Searching crystals that contain gallium for a target shear modulus

Among 9 crystals that contain gallium, one with a shear modulus of 107.2 GPa (tolerance 4.0 GPa) is wanted. Candidates are calculated singly with PET-MAD-S 1.6 in UPET. The table lists the formation energy of each candidate, taken from earlier calculations.

| candidate | formation energy (eV/atom) |
|---|---|
| Y2Sc5GaN8 (P4/mmm) | -1.8305 |
| Al2GaInSb4 (P1) | -0.2399 |
| GaIn3Sb2As2 (Cm) | -0.2982 |
| AlGa5Sb3P3 (Cm) | -0.3416 |
| Ga3AsPN (Cm) | -0.3693 |
| Ga6SbAs5 (P31m) | -0.3879 |
| Sc4GaN5 (R-3m) | -1.8165 |
| GaN (wurtzite) | -0.6765 |
| AlGaInN3 (I4mm) | -0.4185 |

Previous results for crystals that contain gallium show formation energy and shear modulus moving in opposite directions in most cases, with a higher formation energy usually paired with a lower shear modulus. This guides the selection. We start with Y2Sc5GaN8. Its shear modulus comes out as 136.3 GPa. That is too high, so a crystal with a higher formation energy comes next: GaN, with a formation energy of -0.6765 eV/atom. It gives 109.4 GPa. This crystal meets the target of 107.2 GPa within tolerance, so the search stops.